Which pressure gives GaCuO2 (R-3m) an elastic constant C11 of 320 GPa, within 5 GPa, is the question here, and calculations with PBEsol in VASP settle it. Only the settings 0, 5, 10, 15 and 20 GPa enter the calculations, so the answer must come from among them.

Starting at 0 GPa, we find 243 GPa. The initial run, at the extreme setting, undershoots. Since nothing lies further out, the search continues inward with 5 GPa, which returns 270 GPa.

From the last two runs, a linear estimate gives about 14.3 GPa. The nearest setting we can use is 15 GPa, which yields 320 GPa. With this result inside the tolerance, the search concludes.